Using SCAN in GPAW, we calculate the band gap of 9 crystals that contain gallium one by one until one comes within 0.070 eV of 0.338 eV. These calculations start from structures that had already been relaxed with r2SCAN.

For each candidate the mean atomic mass is already available:

| candidate | mean atomic mass (u) |
|---|---|
| GaInSbAs (Cm) | 95 |
| Ga2InAs2P (Imm2) | 73 |
| GaAuTeSe (P4mm) | 118 |
| Al7GaAs8 (P-4m2) | 54 |
| AlGaInN3 (Cm) | 42 |
| GaIn3Te4 (I422) | 116 |
| YScGaN3 (Imm2) | 41 |
| Ga4In2SbAs5 (P3m1) | 84 |
| Ga4Br7 (R-3m) | 76 |

Among crystals that contain gallium, a higher mean atomic mass has mostly gone together with a smaller band gap in earlier results, which helps guide the choice here. The first candidate, Ga4Br7, gives 2.379 eV. To bring the value down, we choose a crystal with a higher mean atomic mass, namely GaAuTeSe (118 u). The result is 0.000 eV. A linear estimate based on the last two results lands at a mean atomic mass of about 112 u. The nearest remaining candidate, GaIn3Te4 (116 u), gives 0.305 eV. So this crystal matches within the tolerance, and the search stops here.